Among 15 crystals of three elements, we look for a longitudinal speed of sound of 3.22 km/s, within 0.20 km/s. Calculations with vdW-DF3-opt2 in Quantum ESPRESSO 7.5 handle one candidate at a time. The following table lists the known mean atomic mass of each candidate:

| candidate | mean atomic mass (u) |
|---|---|
| GaInS3 (P6_3/mmc) | 56.14 |
| HgCdSe2 (P-4m2) | 117.74 |
| Y3MgO (Pm-3m) | 61.40 |
| ScAlO3 (R3c) | 23.99 |
| GaAgSe2 (P-4m2) | 83.88 |
| Zn3CdO4 (Pm-3m) | 46.57 |
| TiPtGe (half-Heusler) | 105.19 |
| PtIrSi (half-Heusler) | 138.46 |
| GaAgTe2 (P-4m2) | 108.20 |
| InNiSb (half-Heusler) | 98.42 |
| InNi2Cu (P4/mmm) | 73.94 |
| La3MgO (Pm-3m) | 91.41 |
| Zr2CN (P4/mmm) | 52.12 |
| Zn2BeS3 (Imm2) | 39.33 |
| Ca3SnSe4 (Pm-3m) | 69.35 |

Earlier results for crystals of three elements show a pattern. Those with a higher mean atomic mass mostly have a lower longitudinal speed of sound. That helps steer the search.

The first candidate is Zn2BeS3. Its longitudinal speed of sound comes out at 6.09 km/s. The result is too high. The next pick is InNiSb, with a higher mean atomic mass of 98.42 u. It returns 4.03 km/s. A linear estimate from the last two results points to a mean atomic mass near 121.65 u. The closest remaining candidate is HgCdSe2, with 117.74 u. Its result is 3.12 km/s. This crystal matches 3.22 km/s closely enough. The search is over.